Among 14 crystals of four elements, we want one with a density of 5.2 g/cm³, accepting a deviation of up to 0.2 g/cm³. The candidates are run one by one with MACE-MPA-0 in MACE. The candidates and their known mean atomic mass are listed in the table.

```
candidate	structure	mean atomic mass (u)
MgCd2CoO4	P3m1	46.51
LaScCO	R3m	52.97
Al6As4PN	Pm	42.21
LiP2HO6	R32	16.59
NaNb2AlO6	P4/mmm	33.18
NaCuBrCl	R3m	50.47
SrZrNi2Sb2	R3m	89.96
Ba3Ta2PbO9	P6_3/mmc	75.01
ScTaGe2O6	Pmm2	46.72
NbWSiC	Pmm2	79.21
K2TaVO6	P4/mmm	40.61
SrCaRu2O6	Amm2	42.58
TaSn2BiO6	P4/mmm	72.33
CrMoC2S2	P2/m	39.35
```

A useful guide comes from earlier results for crystals of four elements: where the mean atomic mass is higher, the density is mostly higher as well. Our first calculation was for LiP2HO6. Its density is 3.9 g/cm³. The result is below the target, which points to a crystal with a higher mean atomic mass. Next is NaNb2AlO6 (33.18 u), giving 4.2 g/cm³. From a linear estimate through the last two points, the target corresponds to a mean atomic mass near 88.48 u. The closest candidate left is SrZrNi2Sb2, at 89.96 u, which yields 6.5 g/cm³. A linear estimate from the two most recent results gives a mean atomic mass of about 57.87 u. The nearest remaining crystal is LaScCO, with 52.97 u, and it gives 5.8 g/cm³. Since the value is too high, we picked MgCd2CoO4, which has a lower mean atomic mass of 46.51 u. The result is 5.3 g/cm³. This crystal meets the target within the tolerance, so no further candidates were needed after five runs.